Search over the biaxial strain in the (0001) plane for a target in-plane stress of ScGe2SbTe5 (P3m1)

For ScGe2SbTe5 (P3m1), the biaxial strain in the (0001) plane giving an in-plane stress of 1.4 GPa (within 0.2 GPa) is determined by a series of rev-vdW-DF2 runs in VASP 6.6.1. No settings other than -2, -1, +1 and +2 % were considered in the runs.

The first calculation, at -2 %, results in -1.8 GPa. The result is too low, and more stretching needs more tensile stress. The next setting is therefore +1 %, for which 0.8 GPa is obtained. A linear estimate from the last two runs places the target at about +1.7 %, so the nearest available setting, +2 %, is used. It gives 1.5 GPa. This is within the tolerance, and the search is ended.